### ZnSe (zinc blende): the strain along [110] under uniaxial stress at which a target minimum direct gap is reached

This page records a search for the strain along [110] under uniaxial stress that gives ZnSe (zinc blende) a minimum direct gap of 0.995 eV, within 0.009 eV. All runs were made with WC in PySCF. Prior to these calculations, the structures were relaxed with r2SCAN. Only the settings 0, +1.5, +3 and +4.5 % can be used for the runs.

First, 0 % is tried. This gives 1.125 eV. Too high a value was returned by the first run, made at an extreme setting. This left settings on a single side, of which +1.5 % was taken next. It gave 1.061 eV. The linear estimate from the last two runs is about +3.0 %. At +3 %, the closest setting available, 1.000 eV is obtained. The target of 0.995 eV is met at +3 %, with 1.000 eV. Three runs were needed.